The band gap of La2LuYO6 (Pm) as a function of biaxial strain in the (100) plane

For La2LuYO6 (Pm), we seek the biaxial strain in the (100) plane at which the band gap equals 4.001 eV within 0.008 eV, using PBE calculations in SIESTA. For reference, the available settings are -1.6, -0.8, 0, +0.8 and +1.6 %, and no others.

Starting at 0 %, the calculation gives 3.964 eV.

That lies too low. To see how the value responds, a second run follows at −0.8 %, giving 4.000 eV. The result meets the target within the tolerance, which ends the search after two runs.